I wanted to know at which share of Al replaced by Sc the band gap of AlAgO2 (R-3m) reaches 2.478 eV, within 0.030 eV. I answered this with calculations using r2SCAN+rVV10 in VASP. I had relaxed the crystal structures with r2SCAN before these calculations. I can only run the calculation at the following settings: 0, 33.3, 66.7 and 100 %.

I started at 0 %, which gives 1.845 eV.

At the extreme setting used first, the result was too low. I therefore turned to the remaining side and ran 66.7 %, which gives 2.252 eV.

Since the step went the right way but stopped short, I continued to 100 %, which gives 2.491 eV.

That result lies close enough to the target of 2.478 eV, and the search stops after three runs.